# Adjusting the volume per atom of Cs2MgAsI (Ima2) by share of As replaced by Sb

At which share of As replaced by Sb does Cs2MgAsI (Ima2) attain a volume per atom of 42.8 Å³, within a tolerance of 0.2 Å³? Calculations with PET-OMAD-S in UPET 0.3.1 are used to answer this. Calculations are available only at the following settings: 0, 25, 50, 75 and 100 %.

An initial calculation at 50 % yields 43.6 Å³.

The target has been exceeded. A second point is needed to determine the direction, so a run at 25 % follows, giving 42.8 Å³. This result is within the tolerance, and the search ends after two runs.